This entry seeks the pressure at which AlGa5PN5 (P3m1) has a volume per atom of 12.390 Å³. A deviation of 0.050 Å³ is accepted. The runs use PET-OMAD-S in UPET 0.3.1. The permitted settings are 0, 4, 8 and 16 GPa. Runs at other settings are not possible.

A first calculation at 16 GPa yields 11.376 Å³.

The result up to now is too low. The relevant fact is that pressure lowers the volume per atom. This points toward 8 GPa. At 8 GPa the value is 11.832 Å³.

A straight line through the two latest points reaches the target at roughly -1.8 GPa. The setting 0 GPa comes closest. The run there gives 12.402 Å³.

This is close enough to the target. No further runs are needed.